Using PET-MAD-S 1.6+D3(BJ) in UPET, I looked for the biaxial strain in the (010) plane at which the density of Ca3MgF8 (Cmmm) equals 3.441 g/cm³ to within 0.007 g/cm³. Only the following settings could be computed: -3, -2, -1 and 0 %.

The first calculation, at 0 %, comes out at 3.297 g/cm³. So far the value was too low. It is well established that stretching a crystal usually lowers its density, so the next setting to try was −1 %, and it gave 3.345 g/cm³. Drawing a straight line through the last two results, I expect the target near −3.0 %. I ran the closest available setting, −3 %, and got 3.443 g/cm³. This is within the tolerance, so the search is over.